At which biaxial strain in the (001) plane does Ba3B2N4 (P2_12_12_1) reach a density of 4.647 g/cm³, within 0.008 g/cm³? This is determined by calculations with PET-MAD-S 1.6+D3(BJ) in UPET. No runs are provided outside the set 0, +0.8, +1.6 and +2.4 %.

The first run, at 0 %, gives 4.742 g/cm³. The current value is too high. Since stretching a crystal usually lowers its density, the next setting is +1.6 %, which gives 4.666 g/cm³. Right direction, insufficient step. Next run at +2.4 %: 4.626 g/cm³. Between +1.6 % and +2.4 %, which are neighbours in the set of settings, the result crosses 4.647 g/cm³ without coming within the tolerance. Closest: +1.6 %, 4.666 g/cm³. Estimated position of 4.647 g/cm³ by linear interpolation: about +1.98 %.